Finding the pressure that gives SiSnPbC (R3m) the wanted density

We seek the pressure at which SiSnPbC (R3m) attains a density of 7.60 g/cm³ to within 0.02 g/cm³, determining it through rev-vdW-DF2 calculations in VASP. In practice this question can only be addressed at 0, 1.5, 3 and 4.5 GPa, since these are the only settings at which runs are possible.

The opening run is made at 0 GPa and returns 7.28 g/cm³. The result so far was too low, and since pressure raises the density, the next run used 1.5 GPa, which gave 7.45 g/cm³. Linear estimation from the two most recent results places the target near 2.8 GPa. The closest setting on offer is 3 GPa, where the result is 7.61 g/cm³. This value is within the tolerance of the target, so no further runs were needed, and the search was complete after three runs.